The task is to find the strain along [100] under uniaxial stress at which Nb3N5 (Cmcm) has a mean nearest-neighbour distance of 1.997 Å, allowing a deviation of 0.001 Å. To do so, we perform calculations with PBE in VASP 6.6.1. The available settings are limited to 0, +1.2, +2.4 and +3.6 %, and the answer must be sought among these.

The first run, at 0 %, gives 1.992 Å. The current value is too low. From physics we expect the following: stretching a crystal usually moves its atoms apart. Following this, we continue with +2.4 % and obtain 2.003 Å.

A linear estimate from the last two runs places the target near +1.1 %. The closest setting we can use is +1.2 %, and there the result is 1.997 Å. This is within the tolerance of the target, so the search ends here after three runs.